Problem: at which biaxial strain in the (001) plane does the volume per atom of TaNb5Al4Mo6 (C2) reach 15.8 Å³, within 0.1 Å³? We answer this with r2SCAN calculations in VASP 6.6.1. Calculations are available only at the following settings: -2.4, -1.2, 0, +1.2 and +2.4 %.

Starting at 0 %, the calculation yields 16.2 Å³.

Physics tells us that stretching a crystal usually gives it more volume. With the current value too high, the search moves to -1.2 %, which gives 16.0 Å³.

Fitting a straight line to the last two results puts the target at roughly -2.4 %. Running at -2.4 %, the nearest setting, gives 15.7 Å³.

With this result inside the tolerance, the search ends after three runs.